Tuning the mean nearest-neighbour distance of Al2Cu (I4/mcm) by thickness of a film with (101) faces

Using GPAW 26.7.0 with PBE, we change the thickness of a film with (101) faces for Al2Cu (I4/mcm) until its mean nearest-neighbour distance lies within 0.0010 Å of 2.4906 Å. Only 3.8, 5.7, 7.6 and 9.5 Å are available as settings for the runs.

We start at 9.5 Å and obtain 2.5212 Å. Since the first run, at an extreme setting, came out too high, the search can only move in one direction. 7.6 Å is next and yields 2.5173 Å. The target is still not reached after a step in the right direction, so the next run is at 5.7 Å: 2.4943 Å. The value moved toward the target without reaching it. Going further, to 3.8 Å, gives 2.4909 Å. That meets the target 2.4906 Å within the tolerance. Search complete after four runs.